## Target band gap of ZnS (wurtzite) and the corresponding strain along [0001] under uniaxial stress

The task is to find the strain along [0001] under uniaxial stress at which the band gap of ZnS (wurtzite) reaches 2.12 eV, to within 0.01 eV. Calculations with PBEsol in VASP are used to answer it. For this study, calculations are possible at -1, -0.5, 0, +0.5 and +1 % and at no other setting.

The first run, at −1 %, gives 2.21 eV. Because the first setting was at the edge of the range and its value was too high, the remaining settings all lie in one direction. −0.5 % follows and returns 2.18 eV. A straight line through the last two runs suggests +0.50 %. The nearest setting that can be used is +0.5 %, giving 2.12 eV. That lies within tolerance, and no further runs are needed.